Among 13 crystals of three elements, which one has an elastic constant C13 of 96.1 GPa, within 9.0 GPa? Calculations with MACE-MPA-0 in MACE check one candidate at a time.

The table below gives the mean nearest-neighbour distance for each candidate. The values come from earlier calculations.

| candidate | structure | mean nearest-neighbour distance (Å) |
|---|---|---|
| GaAuSe2 | R3m | 2.4956 |
| Mn3Cd2O5 | I4/mmm | 2.2712 |
| TaAlO4 | I4_1/amd | 1.7979 |
| CoNi2Cu | P3m1 | 2.4768 |
| Al4NiCu2 | R3m | 2.5817 |
| NbCo6W | P-6m2 | 2.5010 |
| LiBiO2 | R-3m | 2.4039 |
| Ta5W5N12 | P321 | 2.0830 |
| AlIn4N5 | R-3m | 2.2770 |
| W2MoN3 | I4/mmm | 2.1461 |
| VMo3N4 | P-3m1 | 2.1457 |
| Zr3Si3N8 | R3 | 1.8147 |
| SiGe6Sn3 | R3m | 2.5298 |

The rule for crystals of three elements is simple. A larger mean nearest-neighbour distance mostly comes with a lower elastic constant C13. So mean nearest-neighbour distance guides the search.

1. We begin with VMo3N4 and get 265.6 GPa.
2. The result is above the target. We pick a crystal with a larger mean nearest-neighbour distance. This is Al4NiCu2, at 2.5817 Å. It gives 73.7 GPa.
3. Linear estimate for the mean nearest-neighbour distance: about 2.5308 Å. Nearest remaining candidate: SiGe6Sn3, with 2.5298 Å. Result: 39.5 GPa.
4. The rule of thumb did not hold for SiGe6Sn3. Its result moved away from the target. The mean nearest-neighbour distance is not all that counts. The search goes on. Since the result was too low, the next candidate needed a smaller mean nearest-neighbour distance. I chose LiBiO2, with 2.4039 Å, and got 27.6 GPa.
5. The result for LiBiO2 moved away from the target. This goes against the rule of thumb. So the mean nearest-neighbour distance is not all that counts. The search goes on. Since the value is below the target, I choose W2MoN3, whose mean nearest-neighbour distance is smaller at 2.1461 Å. Its result is 255.6 GPa.
6. The last two results give a straight line. The target lies at a mean nearest-neighbour distance of about 2.3264 Å. Of the candidates left, AlIn4N5 is closest (2.2770 Å). It gives 101.3 GPa.

This is the crystal we were looking for.